Among 10 films that contain barium, one with a work function of 2.9 eV (within 0.1 eV) is sought. Candidates are calculated one after the other with PBE in VASP.

For each candidate, mean nearest-neighbour distance is already known from earlier calculations and is listed here:

```json
[
  {"candidate": "Ba2AlSb(010)", "crystal structure": "Amm2", "film": "7.9 Å", "mean nearest-neighbour distance (Å)": 3.17},
  {"candidate": "Ba2Sb(100)", "crystal structure": "I4/mmm", "film": "10.6 Å", "mean nearest-neighbour distance (Å)": 3.52},
  {"candidate": "BaNi2P2(100)", "crystal structure": "I4/mmm", "film": "7.9 Å", "mean nearest-neighbour distance (Å)": 2.42},
  {"candidate": "BaNi2As2(001)", "crystal structure": "C2/m", "film": "11.8 Å", "mean nearest-neighbour distance (Å)": 2.52},
  {"candidate": "BaCo2As2(101)", "crystal structure": "I4/mmm", "film": "11.4 Å", "mean nearest-neighbour distance (Å)": 2.48},
  {"candidate": "BaSr2LaMg4(010)", "crystal structure": "–", "film": "8 Å, La at the surface", "mean nearest-neighbour distance (Å)": 3.35},
  {"candidate": "BaCaSi4(11-20)", "crystal structure": "–", "film": "8 Å, Ba at the surface", "mean nearest-neighbour distance (Å)": 2.63},
  {"candidate": "BaSrMg2(010)", "crystal structure": "Cm", "film": "8.1 Å", "mean nearest-neighbour distance (Å)": 3.29},
  {"candidate": "BaCuSbF(100)", "crystal structure": "P4/nmm", "film": "4.5 Å", "mean nearest-neighbour distance (Å)": 2.57},
  {"candidate": "Ba2Ta2TeS5(10-10)", "crystal structure": "–", "film": "12 Å, Te at the surface", "mean nearest-neighbour distance (Å)": 2.68}
]
```

Previous results on films that contain barium were used as a guide. For these, a larger mean nearest-neighbour distance has mostly been accompanied by a smaller work function.

For BaNi2P2(100), taken as the first candidate, 3.8 eV is obtained.

To bring the result down, Ba2AlSb(010) was tried, having a larger mean nearest-neighbour distance of 3.17 Å. It gives 3.0 eV.

With the target of 2.9 eV matched within tolerance, the search ends at this crystal after two runs.